### Selecting from crystals that contain tellurium by formation energy

The task: find one of 12 crystals that contain tellurium whose formation energy is -0.3088 eV/atom, within 0.0400 eV/atom. We calculate candidates one by one with r2SCAN in the unnamed code. Each candidate comes with a known mean atomic mass, listed below.

```
candidate,structure,mean atomic mass (u)
Pd4TeSe7,R3,92
GaBiTeO2,I4mm,88
MgCd5Te6,Pm,113
GaAg2BTe4,I-4,101
GaInTe3,P6_3/mmc,113
TaNbTe8,P422,129
ScZn2Te3F,P-6m2,83
Mg3ZnCd2Te6,P31m,94
Cd4Te3S,P-43m,108
ZnCdHgTe3,P3m1,127
Zn4Te2SeS,P3m1,78
SrCaTe2,P4/mmm,96
```

Earlier data on crystals that contain tellurium show a trend. Those with a higher mean atomic mass mostly also have a higher formation energy. We let this trend guide the search.

The search begins with ScZn2Te3F, at a formation energy of -1.1549 eV/atom. This is too low. So we pick a crystal with a higher mean atomic mass: Cd4Te3S, with 108 u. It gives -0.6046 eV/atom. A straight line through the last two results puts the target at a mean atomic mass of about 121 u. ZnCdHgTe3 comes nearest among those left, with 127 u. It gives -0.4221 eV/atom. The value falls short. We choose TaNbTe8, whose mean atomic mass of 129 u is higher. The calculation yields -0.3189 eV/atom. This crystal fits the target of -0.3088 eV/atom. We end the search here.